Using SevenNet-0 in SevenNet 0.13.0, we calculate the elastic constant C33 of 11 crystals that contain aluminium one at a time until one reaches 136.41 GPa, within 8.00 GPa.

From earlier calculations, the mean nearest-neighbour distance of each candidate is already known, and the values are listed below.

\begin{tabular}{lrr}
\hline
candidate & structure & mean nearest-neighbour distance (Å) \\
\hline
V2AlCu & P3m1 & 2.668 \\
Al2Ga5Sb4P3 & R3m & 2.489 \\
Y4AlN5 & I4/mmm & 2.246 \\
Al2In4Sb5As & P3m1 & 2.744 \\
Sc2AlGaN4 & P4/mmm & 2.146 \\
Al3GaIn2P6 & P31m & 2.409 \\
Y2Al8Co & P4/mmm & 2.743 \\
Al2PdRu & P4/mmm & 2.603 \\
Al3Sb2As & P3m1 & 2.575 \\
ScAlO3 & R3 & 1.946 \\
La2VAlO6 & P4/mmm & 2.068 \\
\hline
\end{tabular}

Since earlier results for crystals that contain aluminium show that a larger mean nearest-neighbour distance mostly comes with a lower elastic constant C33, we choose the next candidate with this in mind.

Sc2AlGaN4 is calculated first, and its elastic constant C33 is 382.23 GPa. That is too high, so the next candidate should have a larger mean nearest-neighbour distance: Al2In4Sb5As, with 2.744 Å, which gives 69.17 GPa. Taking the last two results as points on a straight line places the target at a mean nearest-neighbour distance near 2.616 Å. With 2.603 Å, Al2PdRu is the nearest remaining candidate. It gives 182.60 GPa. On a straight line through the last two points, the target corresponds to a mean nearest-neighbour distance of about 2.660 Å. We therefore take V2AlCu, whose mean nearest-neighbour distance of 2.668 Å is the closest left, and obtain 230.91 GPa. The result for V2AlCu moved away from the target, against the rule of thumb, so the mean nearest-neighbour distance is not all that counts. The search continues nonetheless. Since the result is above the target, we turn to a crystal with a larger mean nearest-neighbour distance, namely Y2Al8Co (2.743 Å). It gives 131.98 GPa. This crystal satisfies the target of 136.41 GPa, which ends the search.